### Selecting from crystals that contain germanium by density

This search covers 12 crystals that contain germanium. We seek a density of 8.8 g/cm³ within 0.3 g/cm³. Each candidate is calculated in turn with PBE in GPAW 26.7.0.

The mean atomic mass is known for every candidate. It is listed below.

```
candidate,structure,mean atomic mass (u)
Ge3Sn2Te5,Cm,109
W2SiGe3,Amm2,102
Ru2Ge3,P-3m1,84
Pt3IrSi2Ge2,Pm,122
MgCo6Ge6,P6/mmm,63
NaAg3Ge2S6,P1,57
ZnGeP2,Pna2_1,50
InAuPdGe,P3m1,123
Fe3GeS4O,P-6m2,43
Si5Ge6Pb,P3m1,65
ZnGeAs2,R3m,72
ZrGe3O8,Cmmm,36
```

For crystals that contain germanium, mean atomic mass and density mostly rise together in earlier results. A higher mean atomic mass therefore suggests a higher density.

For Pt3IrSi2Ge2, the first candidate, the density is 12.8 g/cm³. Since the value is too high, we try Ru2Ge3. Its mean atomic mass of 84 u is lower. The result is 8.7 g/cm³. The tolerance is met. The search is complete after two runs.